**Finding the biaxial strain in its plane that gives SnSe2 (single layer) a target mean nearest-neighbour distance**

We search for the biaxial strain in its plane at which the mean nearest-neighbour distance of SnSe2 (single layer) reaches 2.725 Å within 0.003 Å, computing each run with MACE-MPA-0 in MACE 0.3.16. We restrict the calculations to the settings -1.5, 0, +1.5 and +3 %, since the setup admits no others.

The first run, at 0 %, gives 2.743 Å. The current value is too high. Since stretching a crystal usually moves its atoms apart, the search moves to -1.5 %, which gives 2.725 Å. That meets the tolerance, so no further run is needed.